Screening crystals that contain yttrium by band gap

Of 15 crystals that contain yttrium, I want the one whose band gap is 1.229 eV, within 0.200 eV. Calculations with r2SCAN+D3(BJ) in the unnamed code are done for one candidate at a time.

Earlier calculations already give the mean nearest-neighbour distance for every candidate. These values are collected in the following table.

| candidate | mean nearest-neighbour distance (Å) |
|---|---|
| YSc4N5 (C2/m) | 2.2223 |
| YZrCl2 (R3m) | 2.6914 |
| YScAlN3 (P3m1) | 2.2108 |
| Y2Bi2Te3S3 (Pm) | 2.8001 |
| YSiTe3 (P-31m) | 2.5920 |
| LuYSe2F2 (R-3m) | 2.5546 |
| YVO4 (I4_1/a) | 1.8242 |
| Y2Bi2NCl (P3m1) | 2.8249 |
| LuYAl2O6 (Imm2) | 1.9425 |
| LaYAl2O6 (I-42m) | 1.9932 |
| YGa3O6 (R3) | 1.9580 |
| YTlO3 (R32) | 2.2187 |
| Y3AlN4 (Pm) | 2.0823 |
| YSc2InN4 (P2/m) | 2.2792 |
| Y3Sc4GaN8 (Pmmm) | 2.2605 |

For crystals that contain yttrium, earlier results suggest that a larger mean nearest-neighbour distance mostly goes with a smaller band gap, and the choice of candidates follows this. Starting with LuYAl2O6, the band gap is 5.143 eV. Too high, so I pick YZrCl2, whose mean nearest-neighbour distance is larger at 2.6914 Å. Its result is 0.000 eV. A linear estimate from the last two results gives a mean nearest-neighbour distance of about 2.5124 Å. The closest remaining candidate is LuYSe2F2 (2.5546 Å). Its result is 2.150 eV. A straight line through the last two results puts the target at a mean nearest-neighbour distance of about 2.6132 Å. Of those left, YSiTe3 comes nearest (2.5920 Å). It gives 1.142 eV. So this is the crystal that fits the target of 1.229 eV. The search ends after four runs.